Finding the share of Sn replaced by Ge that gives Sn2SeS3 (R-3m) a chosen Poisson's ratio

At which share of Sn replaced by Ge does the Poisson's ratio of Sn2SeS3 (R-3m) reach 0.250, within 0.002? Calculations with LDA in the unnamed plane-wave code answer this. Calculations are available only at the following settings: 0, 25, 50, 75 and 100 %.

Our starting point is 100 %, which gives 0.286.

Since the first run already sat at one end of the range of settings and its value was too high, the remaining candidates all lie on one side of it. Of these, 75 % comes next, and it gives 0.256.

The direction was right, but the step was too small. A run further on, at 50 %, gives 0.251.

That is close enough to 0.250, and the search stops after three runs.

For reference, the runs described above are collected in the following table, in the order they were carried out.

```json
[
  {"share replaced (%)": 100, "Poisson's ratio": 0.286},
  {"share replaced (%)": 75, "Poisson's ratio": 0.256},
  {"share replaced (%)": 50, "Poisson's ratio": 0.251}
]
```